### Searching barium-doped crystals for a target change in volume per atom

We want to find, among 9 barium-doped crystals, one with a change in volume per atom of 3.0 % give or take 0.2 %. Each candidate is calculated in turn using VASP with PBE.

Each candidate's distance to the site's neighbours is known from previous calculations and is listed below.

```
candidate,crystal structure,defect,mean distance to neighbours (Å)
Rb2Hf2O5,P4/mmm,"Ba-doped, cell of 36 atoms",3.21
Rb,bcc,"Ba-doped, cell of 32 atoms",4.87
LuY3O6,R3,"Ba-doped, cell of 30 atoms",2.70
LaYO3,P-3m1,"Ba-doped, cell of 30 atoms",2.78
La2AlGaO6,R-3,"Ba-doped, cell of 30 atoms",2.66
LaAl2Ge2,P-3m1,"Ba-doped, cell of 30 atoms",3.22
Y6ScInN8,C2/m,"Ba-doped, cell of 32 atoms",2.62
SrAl2Si2,P-3m1,"Ba-doped, cell of 30 atoms",3.25
Rb2Sn2O3,R-3m,"Ba-doped, cell of 28 atoms",2.94
```

Earlier results for barium-doped crystals show that those with a larger distance to the site's neighbours mostly have a smaller change in volume per atom. This guides which candidate to try next.

For Ba-doped La2AlGaO6, the first candidate, we get 1.5 %. Since we fell short, the next choice is Ba-doped Y6ScInN8, with a smaller distance to the site's neighbours of 2.62 Å. Its result is 2.9 %. That matches 3.0 % within the tolerance, so this crystal is the one, found after two runs.